PBEsol calculations in VASP locate the pressure that gives MnGa2SiO6 (P-6m2) a density of 5.37 g/cm³, within 0.02 g/cm³. The setup permits calculations at 0, 3, 6 and 9 GPa and at no other settings.

At 0 GPa, the first run yields 5.06 g/cm³.
The current result is too low, and pressure raises the density. The search therefore tries 3 GPa next and obtains 5.18 g/cm³.
A linear estimate from the last two results points to roughly 7.8 GPa, so the next run goes to 9 GPa, the closest available setting, and returns 5.37 g/cm³.
This is close enough to 5.37 g/cm³ to meet the tolerance, so no further runs follow.

The following table collects all runs from this study in the order they were carried out.

```
pressure (GPa)  density (g/cm³)
0                          5.06
3                          5.18
9                          5.37
```